Searching among crystals that contain nitrogen for a given transverse speed of sound

This search runs through 10 crystals that contain nitrogen to find a transverse speed of sound of 2.785 km/s, allowing 0.100 km/s. Calculations with MS2 in VASP are done for one crystal at a time. Known values of mean atomic mass for the candidates are listed below.

```
candidate  structure  mean atomic mass (u)
ScN        rock salt                    29
HfN        rock salt                    96
ScInN2        P4/mmm                    47
TaN        rock salt                    97
InN        rock salt                    64
TiN        rock salt                    31
ScIn3N4        Pm-3m                    56
GaN        rock salt                    42
Sc3InN4        Pm-3m                    38
GaN         wurtzite                    42
```

In earlier results for crystals that contain nitrogen, the mean atomic mass and the transverse speed of sound mostly move in opposite directions: a higher mean atomic mass comes with a lower transverse speed of sound. The search uses this. The search starts with Sc3InN4, which gives 5.214 km/s. The value lies above the target. Next comes TaN, which has a higher mean atomic mass, namely 97 u, and gives 2.753 km/s. The search is complete. This crystal is the one that was looked for.